Search over pressure for a target product of resistivity and mean free path in Al2Pt (antifluorite)

For Al2Pt (antifluorite), the pressure was sought at which the product of resistivity and mean free path equalled 8.06 ×10⁻¹⁶ Ω m² to within 0.01 ×10⁻¹⁶ Ω m². All runs used r2SCAN in the unnamed code. No runs could be made outside the settings 0, 1.5, 3 and 4.5 GPa.

The starting point was 0 GPa. The result was 8.23 ×10⁻¹⁶ Ω m². The search started from an end setting, where the value was found to be too high. This left settings on one side only. 3 GPa followed and yielded 8.11 ×10⁻¹⁶ Ω m².

A straight line through the last two runs reached the target at about 4.2 GPa. The nearest available setting was 4.5 GPa, which gave 8.06 ×10⁻¹⁶ Ω m². This satisfied the target value, 8.06 ×10⁻¹⁶ Ω m², within the tolerance. The search was stopped after three runs.